The question here is at which biaxial strain in the (100) plane the band gap of PtSnS4 (P2/m) reaches 1.90 eV, within 0.01 eV. We answer it with PBE0@PBE calculations in GPAW. One thing to keep in mind is that the structures were relaxed with PBE+D3(BJ) before these calculations were done. The settings we can run are -1, -0.5, 0, +0.5 and +1 %, and those are the only ones available to us.

The first run is at 0 %, and it gives 1.94 eV. That is too high, and from one run we can't tell which way to go. So we try +1 % as well, which gives 1.79 eV. The linear estimate from the last two runs is about +0.27 %. We take +0.5 %, the nearest setting we have, which gives 1.87 eV. No setting hits the target here. The neighbours 0 % and +0.5 % bracket 1.90 eV, yet both miss by more than the tolerance. The nearest result comes from +0.5 %, at 1.87 eV, and a straight line between the two puts the crossing near +0.29 %.